Problem: at which biaxial strain in the (11-20) plane does the volume per atom of Zn4SeS3 (P3m1) reach 20.376 Å³, within 0.020 Å³? We answer this with calculations using PBEsol in VASP 6.6.1. Only the settings 0, +0.5, +1 and +1.5 % are available for the calculations.

At 0 %, the calculation gives 20.010 Å³. We have a value that is too low. It is known that stretching a crystal usually gives it more volume. That points the search toward +0.5 %. With +0.5 % we obtain 20.133 Å³. From the last two points, a straight line predicts the target at roughly +1.49 %. We choose +1.5 %, which is closest. The result is 20.378 Å³. The result agrees with the target 20.376 Å³ within the tolerance. We stop after three runs.

The next table summarizes the runs described so far. They are listed in the order in which they were carried out.

| strain (%) | volume per atom (Å³) |
|---|---|
| 0 | 20.010 |
| 0.5 | 20.133 |
| 1.5 | 20.378 |